It is to be determined at which strain along [0001] under uniaxial stress the volume per atom of GaIn2P3 (P3m1) is 23.61 Å³, with a tolerance of 0.01 Å³. PBEsol calculations in VASP are used for this. The choice of setting is confined to -0.75, 0, +0.75 and +1.5 %, as runs cannot be performed anywhere else.

A first run was made at +1.5 %, giving 23.80 Å³. With the value so far being too high, the search is moved towards 0 %, because stretching a crystal usually gives it more volume. This run gives 23.61 Å³. As the target is reached within the tolerance, the search is stopped. Two runs were made in all.